Volume per atom of Al3InO6 (R3) as a function of biaxial strain in the (0001) plane

At which biaxial strain in the (0001) plane does the volume per atom of Al3InO6 (R3) reach 9.87 Å³, within 0.02 Å³? We answer this with MACE-MPA-0 calculations in MACE. Runs are restricted to -1.2, 0, +1.2 and +2.4 %, and no other settings can be requested.

The search begins at 0 %, with a result of 9.70 Å³. Stretching a crystal usually gives it more volume. With the value so far too low, the search continues at +2.4 %, which yields 10.03 Å³. A straight line through the two latest runs hits the target near +1.2 %, so the next run is at +1.2 %. It gives 9.87 Å³. The result lies within the tolerance, and the search ends after three runs.

All runs from this page are collected below in the order they were carried out.

```
strain (%),volume per atom (Å³)
0,9.70
2.4,10.03
1.2,9.87
```